## Crystals that contain sulfur: a search by net spin moment per atom

Which of these 9 crystals that contain sulfur has a net spin moment per atom of 0.04 μB, within 0.01 μB? We calculate the net spin moment per atom for one candidate at a time, using PBE in FLEUR. A different method, PBE+D3(BJ), was used earlier to relax the crystal structures. Before we start, it helps to look at the density of states near the Fermi level of each candidate. These values come from earlier calculations:

```json
[
  {"candidate": "VMoS4", "structure": "P-6m2", "DOS within 0.2 eV of the Fermi level (states/eV per atom)": 0.322},
  {"candidate": "VSnSeS3", "structure": "P3m1", "DOS within 0.2 eV of the Fermi level (states/eV per atom)": 0.395},
  {"candidate": "HfVS4", "structure": "P2/m", "DOS within 0.2 eV of the Fermi level (states/eV per atom)": 0.463},
  {"candidate": "NiPS3", "structure": "C2/m", "DOS within 0.2 eV of the Fermi level (states/eV per atom)": 0.273},
  {"candidate": "VMoSe3S", "structure": "P3m1", "DOS within 0.2 eV of the Fermi level (states/eV per atom)": 0.328},
  {"candidate": "NbReS4", "structure": "P-6m2", "DOS within 0.2 eV of the Fermi level (states/eV per atom)": 0.707},
  {"candidate": "ReMoSeS3", "structure": "P3m1", "DOS within 0.2 eV of the Fermi level (states/eV per atom)": 0.597},
  {"candidate": "V2Se3S", "structure": "P3m1", "DOS within 0.2 eV of the Fermi level (states/eV per atom)": 0.416},
  {"candidate": "VSnSe2S2", "structure": "C2/m", "DOS within 0.2 eV of the Fermi level (states/eV per atom)": 0.556}
]
```

To choose well, we use what earlier results show for crystals that contain sulfur, namely that a higher density of states near the Fermi level mostly comes with a smaller net spin moment per atom. Our first candidate, V2Se3S, gives 0.27 μB. We are above the target, which points to a higher density of states near the Fermi level. The next candidate is NbReS4, with a density of states near the Fermi level of 0.707 states/eV per atom, and it gives 0.04 μB. This is the one we were after, with the target of 0.04 μB met, and the search ends after two runs.